Out of 12 crystals of space group Cm, the goal is one with a formation energy of -1.0391 eV/atom, within 0.0400 eV/atom. Candidates are calculated one after another with r2SCAN+D3(BJ) in GPAW 26.7.0.

The mean atomic mass is already known for every candidate, as listed below.

<table>
<tr><th>candidate</th><th>mean atomic mass (u)</th></tr>
<tr><td>WMo3S8</td><td>60.68</td></tr>
<tr><td>As2Te2S</td><td>87.42</td></tr>
<tr><td>Al6Te2Se3S</td><td>57.17</td></tr>
<tr><td>AlB7N8</td><td>13.42</td></tr>
<tr><td>Ga8Te2Se3S3</td><td>71.63</td></tr>
<tr><td>Ga6Te2Se3S</td><td>78.54</td></tr>
<tr><td>GaSb3Te2Se4</td><td>100.61</td></tr>
<tr><td>Bi3SbTe4S2</td><td>132.32</td></tr>
<tr><td>WMoSe3S</td><td>91.46</td></tr>
<tr><td>In6Se5S</td><td>92.99</td></tr>
<tr><td>In6Te2Se3S</td><td>101.09</td></tr>
<tr><td>HfMoS4</td><td>67.11</td></tr>
</table>

For crystals of space group Cm, previous results suggest that the mean atomic mass and the formation energy tend to rise together. So a candidate with a higher mean atomic mass is likely to have a higher formation energy as well.

Starting with As2Te2S, the result is -0.0037 eV/atom. The result is above the target, so I moved to a crystal with a lower mean atomic mass, namely AlB7N8 (13.42 u). That gives -1.2039 eV/atom. The result is below the target, so I moved to a crystal with a higher mean atomic mass, namely WMo3S8 (60.68 u). That gives -1.0592 eV/atom. So this crystal is the one, found after three runs.